Which of 11 crystals of four elements has a density of 7.12 g/cm³, within 0.10 g/cm³? The density is calculated for one candidate at a time, with PBE+D3(BJ) in VASP.

The candidates are listed below together with their known mean atomic mass.

| candidate | structure | mean atomic mass (u) |
|---|---|---|
| Al4SbAs2P | Amm2 | 51.31 |
| WMoTe2S2 | P3m1 | 99.85 |
| In3Sb3Te5Se4 | Cm | 110.91 |
| NbMoSeS3 | P3m1 | 60.67 |
| V2WMoS8 | P-6m2 | 53.18 |
| VReTeS3 | Pmn2_1 | 76.82 |
| NbW2SeS5 | Cm | 77.76 |
| WMoTe3S | Pmn2_1 | 115.77 |
| ReMoSe2S2 | P2_1/m | 84.04 |
| Ta2W2TeSe7 | Cm | 117.50 |
| Pt2Sn2SeS7 | Cm | 77.58 |

The choice was guided by earlier results for crystals of four elements, in which the density is mostly higher where the mean atomic mass is higher.

For the first candidate, Pt2Sn2SeS7, a value of 6.12 g/cm³ is found.

With the result too low, WMoTe2S2 is taken next, as its mean atomic mass of 99.85 u is higher. It gives 8.15 g/cm³.

A straight line through the last two results puts the target at a mean atomic mass of about 88.55 u. Of the remaining candidates, ReMoSe2S2 comes closest (84.04 u), and it gives 7.61 g/cm³.

The last value lies above the target. Moving to a lower mean atomic mass, NbW2SeS5 (77.76 u) is calculated, and 7.17 g/cm³ is obtained.

The target 7.12 g/cm³ is thereby met, so this crystal was taken as the one looked for.